Calculations with PET-OMAD-S+D3(BJ) in UPET are run on one candidate at a time to find which of 9 films with (11-20) faces that contain sulfur has a surface energy of 0.52 J/m², within 0.01 J/m². The mean nearest-neighbour distance of each candidate, from earlier calculations, is listed below.

```
candidate          crystal structure   film  mean nearest-neighbour distance (Å)
MgZn2SeS2(11-20)                P3m1  7.8 Å                               2.3040
ZnS(11-20)                  wurtzite  7.6 Å                               2.2549
Al2CS(11-20)                     R3m  6.9 Å                               1.9859
GaCuTeS(11-20)                   R3m  6.0 Å                               2.2952
Mg5SeS4(11-20)                   R3m  8.1 Å                               2.3902
Hg5Te2Se2S(11-20)                R3m  8.8 Å                               2.6007
Cd2SeS(11-20)                    R3m  4.2 Å                               2.4768
Cd5SeS4(11-20)                   R3m  4.2 Å                               2.4548
MgZnHgS3(11-20)                 P3m1  7.9 Å                               2.3453
```

In films with (11-20) faces that contain sulfur, as earlier results show, a lower surface energy mostly accompanies a larger mean nearest-neighbour distance. The search uses this as a guide.

Starting with Cd5SeS4(11-20), the calculated surface energy is 0.55 J/m². As the value is above the target, Cd2SeS(11-20) is chosen next for its larger mean nearest-neighbour distance of 2.4768 Å. It yields 0.52 J/m². That matches the target of 0.52 J/m² within the tolerance, so this is the crystal looked for, found after two runs.